The pressure at which Si5Sn2C (Cmm2) attains a change in volume per atom of -2.249 %, within 0.200 %, is sought through calculations with PBEsol in GPAW. Results are available solely for 1, 2, 3 and 4 GPa.

Run one, at 4 GPa, gives -4.157 %. Since the result at the extreme setting was already too low, the search continues on the one remaining side with 2 GPa, which gives -2.168 %. This is within the tolerance of the target, and the search ends. The exact target of -2.249 % corresponds, by interpolation, to about 2.08 GPa.